Which of 9 crystals that contain antimony has a minimum direct gap of 2.23 eV, within 0.09 eV? Candidates are calculated one at a time with HSE06 using the unnamed code. Before these calculations, all structures had been relaxed with PBE.

The table below gives the known mean atomic mass of every candidate.

| candidate | structure | mean atomic mass (u) |
|---|---|---|
| Al4SbAsP2 | R3m | 45.82 |
| InAlSb2 | P-4m2 | 96.33 |
| VSn2SbO6 | Amm2 | 50.61 |
| AlIn2Sb3 | P3m1 | 103.65 |
| CoSb3 | Im-3 | 106.05 |
| Ga3In2Sb5 | C2 | 104.76 |
| Ca2GaSbO6 | P4/mmm | 36.76 |
| GaPb2SbO6 | P4/mmm | 70.19 |
| PbSbClO2 | Cmcm | 79.28 |

For crystals that contain antimony, earlier data link mean atomic mass and minimum direct gap in opposite directions. A higher mean atomic mass mostly comes with a smaller minimum direct gap. The search follows this link.

For AlIn2Sb3, the first candidate, the minimum direct gap is 0.53 eV. The value is too low. The next crystal, VSn2SbO6, has a lower mean atomic mass of 50.61 u. The result is 2.21 eV. The result is within the tolerance of the target. This crystal is the answer, found after two runs.